A series of PBEsol calculations with the unnamed code was used to identify the pressure at which the lattice parameter a of PdTe (NiAs type) comes to 4.1460 Å, within 0.0020 Å. Calculations are available only at the following settings: 0, 1, 2 and 3 GPa.

The first setting, 0 GPa, gives a value of 4.1583 Å. It is known that pressure usually shortens the lattice parameters. As the value so far was too high, the search moved to 2 GPa, where the result was 4.1361 Å.

Drawing a straight line through the two most recent runs gives an estimate of about 1.1 GPa. The nearest setting available is 1 GPa, which yields 4.1470 Å. This lies within the tolerance of the target value, and the search therefore stops here.